Adjusting the strain along [001] under uniaxial stress to set the minimum direct gap of BN (zinc blende)

The question was at which strain along [001] under uniaxial stress the minimum direct gap of BN (zinc blende) would reach 8.88 eV, within 0.02 eV. Calculations with TM in VASP were used to answer it. Calculations could be performed at 0, +1.2, +2.4 and +3.6 %, and at these settings alone.

At 0 %, the first calculation yielded 9.13 eV.

The first run used the extreme setting at one end of the available range, and its value was already too high. Only settings on one side of it could therefore bring the value down, and the next run used +1.2 %, which gave 9.01 eV.

A straight line through the two most recent runs met the target at roughly +2.5 %. Since +2.4 % was the nearest available setting, it was taken next. It gave 8.87 eV.

It fell within the tolerance, so the search stopped at this point.